# In2Si2O7 (C2/m): setting the lattice parameter a by pressure

For In2Si2O7 (C2/m), the question is which pressure gives a lattice parameter a of 6.5732 Å, to within 0.0050 Å. It is answered with PBEsol calculations in VASP 6.6.1. Runs can be performed only at 0, 3, 6 and 12 GPa.

The first run, at 3 GPa, gives 6.6018 Å.
Because pressure usually shortens the lattice parameters, a value that is too high points towards 6 GPa. That setting yields 6.5738 Å.
That meets the target of 6.5732 Å within the tolerance, and the search stops after two runs.